Pressure needed for a given volume per atom in Na2PdC2 (P-3m1)

Calculations with SevenNet-0, run in SevenNet 0.13.0, were used to find the pressure that brings the volume per atom of Na2PdC2 (P-3m1) to 15.01 Å³, allowing a deviation of 0.20 Å³. Calculations for this entry are available only at 0, 2.5, 5 and 10 GPa.

The opening run is made at 0 GPa and comes out at 18.38 Å³. So far the result is too high. It is known that pressure lowers the volume per atom, so 5 GPa is the natural next step, and it gives 16.29 Å³. A straight line through the last two runs reaches the target at about 8.1 GPa. The nearest available setting is 10 GPa, which gives 15.13 Å³. With this the result falls inside the tolerance, so no further runs are needed.